Finding a crystal with a chosen band gap among crystals that contain indium

Among 10 crystals that contain indium, one with a band gap of 0.733 eV is wanted, to within 0.050 eV. The band gap is obtained for each candidate in turn with PBEsol, using GPAW. The geometries were taken from an earlier relaxation with PBE.

The table below gives the known mean atomic mass of each candidate.

<table>
<tr><th>candidate</th><th>structure</th><th>mean atomic mass (u)</th></tr>
<tr><td>GaInSb2</td><td>F-43m</td><td>107</td></tr>
<tr><td>In2AsPO8</td><td>C2</td><td>39</td></tr>
<tr><td>ScZn4InO7</td><td>P6_3/mmc</td><td>41</td></tr>
<tr><td>Al2GaIn3N6</td><td>Cm</td><td>46</td></tr>
<tr><td>InNiO3</td><td>P6_3/mmc</td><td>44</td></tr>
<tr><td>YSc2InN4</td><td>P4mm</td><td>44</td></tr>
<tr><td>Al2InP3</td><td>P3m1</td><td>44</td></tr>
<tr><td>InAlN2</td><td>Pm</td><td>42</td></tr>
<tr><td>InNiAu2Sn</td><td>P3m1</td><td>137</td></tr>
<tr><td>GaInSe3</td><td>R-3</td><td>84</td></tr>
</table>

The choice is guided by earlier results for crystals that contain indium: within that group, those with a higher mean atomic mass mostly show a smaller band gap.

First, InAlN2 is calculated, giving a band gap of 0.813 eV. The result is above the target, which points to a crystal with a higher mean atomic mass. Al2GaIn3N6, whose mean atomic mass is 46 u, gives 0.767 eV. This is the crystal sought, as its value is close enough to 0.733 eV.